At which share of Y replaced by In does the mean nearest-neighbour distance of YCuO2 (R-3m) come to 1.935 Å, within 0.001 Å? This is determined below with SevenNet-0+D3(BJ) in SevenNet. The settings considered here are restricted to 0, 33.3, 66.7 and 100 %.

An initial run is made at 100 % and results in 1.929 Å. The first calculation used the setting at one end of the range and gave a value below the target. The search was accordingly restricted to the remaining side, where 66.7 % yielded 1.932 Å. A straight line through the last two runs reaches the target at about 33 %. The nearest available setting, 33.3 %, gives 1.935 Å. With this value, the target of 1.935 Å is met within the tolerance, so the search was ended after three runs.